The question was what pressure brings the lattice parameter a of ZrHf3N4 (Cmmm) to 6.392 Å, give or take 0.002 Å. I searched for the answer with PBE in VASP 6.6.1. Of all the settings, only 0, 1.5, 3 and 6 GPa are open to me for runs.

My first run, at 0 GPa, gave 6.438 Å. The last result was too high, and since pressure usually shortens the lattice parameters, 1.5 GPa was the sensible next setting. That run gave 6.426 Å. Following a straight line through the last two results, I expected the target near 5.8 GPa. So I tried 6 GPa, the nearest setting, and got 6.391 Å. That falls within the tolerance, so I did not need further runs. It took three runs in all.

For reference, this table lists every run from above in the order it was made.

| pressure (GPa) | a (Å) |
|---|---|
| 0 | 6.438 |
| 1.5 | 6.426 |
| 6 | 6.391 |